At which biaxial strain in the (100) plane does CoIr2Ru3 (C2/m) have a mean nearest-neighbour distance of 2.5817 Å, within 0.0010 Å? We answer this question with PBEsol calculations in VASP 6.6.1. We can only run the calculations at -1, -0.5, 0, +0.5 and +1 %.

We begin with a run at 0 %, which gives 2.5971 Å.

So far the result is too high. We know that stretching a crystal usually moves its atoms apart. This points to −1 %, which yields 2.5810 Å.

The result falls within the tolerance, so no further run is needed.

Interpolation between the runs places the exact value of 2.5817 Å at about −0.957 %.